The question addressed is at which pressure the volume per atom of AlGaIn2Se6 (P-6m2) comes to 23.881 Å³, within 0.030 Å³. It is answered with PBEsol calculations in VASP 6.6.1. No settings other than 0, 0.5, 1 and 1.5 GPa can be used for runs.

The search is started at 0 GPa, where 24.334 Å³ is obtained. Because pressure lowers the volume per atom, and the value so far is too high, the search was moved to 0.5 GPa. A value of 24.150 Å³ was found. From a straight line through the two most recent results, the target is expected near 1.23 GPa. At 1 GPa, the closest available setting, 23.974 Å³ is obtained. The direction of the last step was correct, though not sufficient. At 1.5 GPa, further along, 23.805 Å³ is obtained. 23.881 Å³ is bracketed by the results for 1 GPa and 1.5 GPa, two neighbouring settings, but neither result is within the tolerance, so no setting is found. The nearest result, 23.805 Å³, was obtained for 1.5 GPa. Interpolation along a straight line between the two gives about 1.28 GPa.